This memo describes a search among 11 crystals of space group C2/m for one with a band gap of 1.6 eV, within 0.2 eV. Candidates are calculated one by one with r2SCAN in the unnamed code. The table below lists the volume per atom of each candidate, as known from earlier calculations.

```
candidate  volume per atom (Å³)
Bi                         35.4
Te3As2                     30.8
HfSiO4                     11.1
AgO2                       11.5
Nb2O5                      14.0
HgC2S2N2                   20.5
NiO2                       10.3
NbAs2                      18.2
Na                         37.8
MgO                         9.3
Si                         21.0
```

Earlier results for crystals of space group C2/m show that those with a larger volume per atom mostly have a smaller band gap. This guides the choice of the next candidate.

The initial candidate is NbAs2, which gives 0.0 eV. To raise the result, the next crystal has a smaller volume per atom: NiO2, at 10.3 Å³. Its calculation gives 1.5 eV. The crystal sought has thus been found after two runs.